### Matching a target mean nearest-neighbour distance within crystals that contain carbon

A crystal is sought among 16 crystals that contain carbon whose mean nearest-neighbour distance lies within 0.0300 Å of 1.4082 Å. The candidates are calculated in turn with SevenNet-l3i5+D3(BJ), run in SevenNet 0.13.0.

For all candidates the mean atomic mass is known in advance:

| candidate | structure | mean atomic mass (u) |
|---|---|---|
| Na2CO3 | C2/m | 17.7 |
| Si2CSO | Cc | 23.2 |
| CuH12C4N20F2 | P4nc | 11.3 |
| GeC3O8 | C2 | 19.7 |
| CdCO3 | R-3c | 34.5 |
| GaBiCS | R3m | 80.7 |
| SiC | zinc blende | 20.0 |
| Si3CO8 | C2 | 18.7 |
| CO2 | P6_222 | 14.7 |
| Al2CO | Ima2 | 20.5 |
| Si3CO8 | R3m | 18.7 |
| ZrSiC2 | P6_3mc | 35.8 |
| CdH6C2 | P2_1/c | 15.8 |
| Al2CO | F-43m | 20.5 |
| Si4GeC5 | R3m | 24.5 |
| CuH12C4Br2N20 | P4nc | 14.5 |

The choice is guided by a trend seen in earlier results for crystals that contain carbon: where the mean atomic mass is higher, the mean nearest-neighbour distance is mostly larger.

For Al2CO (F-43m), chosen first, the result is 1.8987 Å. Since the value exceeds the target, we turn to a crystal with a lower mean atomic mass, CuH12C4N20F2 (11.3 u). Its result is 1.2121 Å. Joining the last two results by a straight line gives a mean atomic mass of about 13.9 u for the target. Among those left, CuH12C4Br2N20 is closest, at 14.5 u, and it gives 1.2425 Å. This is too low, so a crystal with a higher mean atomic mass is taken next: GeC3O8, with 19.7 u. It gives 1.4139 Å. Its result lies within the tolerance, so this is the crystal that was looked for.